Screening films with (11-20) faces by minimum direct gap

We search 8 films with (11-20) faces for a minimum direct gap of 4.380 eV, within 0.100 eV. Candidates are calculated one by one with vdW-DF-cx in SIESTA 5.4.2. The table below shows the mean nearest-neighbour distance of each candidate, as found in earlier calculations.

| candidate | crystal structure | film | mean nearest-neighbour distance (Å) |
|---|---|---|---|
| Al2CuAgO4(11-20) | P-6m2 | 4.4 Å | 1.851 |
| InCuO2(11-20) | R3m | 3.5 Å | 1.965 |
| LiCl(11-20) | wurtzite | 9.8 Å | 2.370 |
| InGaZnO4(11-20) | R3m | 4.9 Å | 1.963 |
| KCaCO3F(11-20) | P-6m2 | 12.9 Å | 1.781 |
| LiAgCl2(11-20) | R3m | 6.0 Å | 2.411 |
| GaInTe2(11-20) | R-3m | 4.3 Å | 2.903 |
| SrCd2SbP(11-20) | P3m1 | 6.8 Å | 2.768 |

Earlier results on films with (11-20) faces show mean nearest-neighbour distance and minimum direct gap moving in opposite directions in most cases. So a larger mean nearest-neighbour distance points to a smaller minimum direct gap.

GaInTe2(11-20) is tried first. Its minimum direct gap is 0.664 eV.

The value is too low. Next comes InCuO2(11-20), whose mean nearest-neighbour distance is smaller, at 1.965 Å. It gives 0.947 eV.

The result falls short of the target, so a smaller mean nearest-neighbour distance is needed. KCaCO3F(11-20) has 1.781 Å and gives 4.356 eV.

The target was 4.380 eV, and this crystal meets it. We stop after three runs.